Which of these 11 crystals that contain boron has a minimum optical phonon frequency of 461.52 cm⁻¹, give or take 10.00 cm⁻¹? We work through them one by one with PBEsol runs in Quantum ESPRESSO.

Below is the bulk modulus per candidate, as found in earlier calculations.

| candidate | structure | bulk modulus (GPa) |
|---|---|---|
| BP | wurtzite | 169.93 |
| B6Sb | R-3m | 166.38 |
| HfB2 | P6/mmm | 264.35 |
| BAs | wurtzite | 141.35 |
| Ti3AlB | Pm-3m | 137.80 |
| BN | wurtzite | 385.44 |
| AlBP2 | P-4m2 | 115.75 |
| InBN2 | I-42d | 228.90 |
| YRh3B | Pm-3m | 203.20 |
| MgB2 | P6/mmm | 151.88 |
| Sc3PbB | Pm-3m | 84.97 |

The choice is guided by earlier results for crystals that contain boron, where a higher bulk modulus mostly came with a higher minimum optical phonon frequency. First candidate: B6Sb, with a minimum optical phonon frequency of 159.76 cm⁻¹. That falls short. Trying a higher bulk modulus with HfB2 (264.35 GPa) gives 450.79 cm⁻¹. Too low, so we chose BN, with a higher bulk modulus of 385.44 GPa. It gives 468.47 cm⁻¹. That matches 461.52 cm⁻¹ within the tolerance, so this is our crystal.